To find the biaxial strain in the (0001) plane at which the density of ZrNb4C2N3 (R3m) comes to 8.12 g/cm³, give or take 0.01 g/cm³, I did a series of PBEsol runs in VASP 6.6.1. The only settings available for runs are -1.6, -0.8, 0, +0.8 and +1.6 %.

Starting at 0 %, I get 7.99 g/cm³. The result so far is too low. Since stretching a crystal usually lowers its density, I moved to −0.8 %, which gives 8.06 g/cm³. The linear estimate from the last two points is about −1.49 %. I ran the closest available setting, −1.6 %, and got 8.12 g/cm³. That is within the tolerance, so the search ends here.